This search seeks the strain along [100] under uniaxial stress at which the volume per atom of ZrHfSi2O8 (I-4m2) equals 10.65 Å³ within 0.01 Å³, computed with PBEsol in VASP. Calculations are available only at -2.4, -1.6, -0.8 and 0 %.

A first calculation at 0 % yields 10.81 Å³. Because stretching a crystal usually gives it more volume, a value that is too high points to −0.8 %. It gives 10.75 Å³. From a straight line through the last two points, the target lies near −2.13 %. The run at −2.4 %, closest to it, yields 10.65 Å³. With this result within tolerance, the search for 10.65 Å³ ends.

Runs are summarized below in the sequence in which they were carried out.

```
strain (%),volume per atom (Å³)
0,10.81
-0.8,10.75
-2.4,10.65
```